# The electron affinity of single layers and a search for a target value

The task is to find which of 14 single layers comes to an electron affinity of 3.902 eV, allowing 0.100 eV. The candidates are calculated with rSCAN in GPAW, one at a time. The crystal structures used here had been relaxed beforehand with a different method, PBE+D3(BJ). The band gap of each candidate is already known from earlier calculations and is listed in the table below.

| candidate | band gap (eV) |
|---|---|
| MoS2 | 1.862 |
| CdCl2 | 4.556 |
| MoSe2 | 1.622 |
| LiCuBr2 | 2.839 |
| ZrHf3Se4S4 | 0.912 |
| Cu2WSe2S2 | 1.586 |
| PtO2 | 1.989 |
| WSe2 | 1.776 |
| ZrSnS4 | 0.589 |
| PtS2 | 2.011 |
| MgI2 | 4.229 |
| Sb2Te2Se | 0.881 |
| NiBr2 | 1.766 |
| VS2 | 0.461 |

Among single layers, the electron affinity has mostly been found to decrease as the band gap becomes larger in earlier results, so this helped decide which candidate to try next.

Starting with Cu2WSe2S2, the electron affinity comes out as 4.085 eV. Since the result is above the target, a crystal with a larger band gap is chosen next. This is WSe2, whose band gap is 1.776 eV, and it gives 3.546 eV. Since the result is below the target, a crystal with a smaller band gap is chosen next. This is MoSe2, whose band gap is 1.622 eV, and it gives 3.933 eV. With this value inside the tolerance, this crystal is the one that was looked for.